## Finding the share of Pd replaced by Pt that gives CrPd4 (I4/m) a chosen shear modulus

The target is a shear modulus of 89 GPa for CrPd4 (I4/m), within 3 GPa, and the variable to adjust is the share of Pd replaced by Pt. Each run was a calculation with PBEsol in the unnamed code. Only a fixed set of settings was available for the calculations, namely 0, 25, 62.5, 75 and 100 %, so the answer has to be one of these.

The first run, at 25 %, gives 72 GPa. This is too low, and one run does not show which way to go, so a second run was made at 62.5 %. It gives 88 GPa. This is within the tolerance, so the search ended here.